Among 9 crystals that contain silver, a crystal with a mean nearest-neighbour distance of 3.0366 Å, within 0.0300 Å, is sought. The candidates are calculated individually with PBEsol in VASP.

The mean atomic mass of each candidate is already known and is listed below.

```
candidate              mean atomic mass (u)
MgZnAgGe (F-43m)                         68
Mg2AlAgS4 (Aem2)                         39
LaTi2AgO6 (P4/mmm)                       44
CdAg2SiSe4 (I-4)                         84
Cs2AgBiI2Br4 (I4/mmm)                   116
CrAgO2 (R3m)                             48
Ag2Pt (CdI2 type)                       137
CdAg3 (Cu3Au type)                      109
LuAgSi (P-62m)                          104
```

The selection is guided by a trend seen in earlier results for crystals that contain silver: those with a higher mean atomic mass tend to have a larger mean nearest-neighbour distance.

The search starts with CdAg3, and the result is 2.9053 Å. The value lies below the target. Moving to a higher mean atomic mass, the next choice is Cs2AgBiI2Br4 (mean atomic mass: 116 u), with the result 3.0482 Å. This candidate satisfies the target within the tolerance, which completes the search after two runs.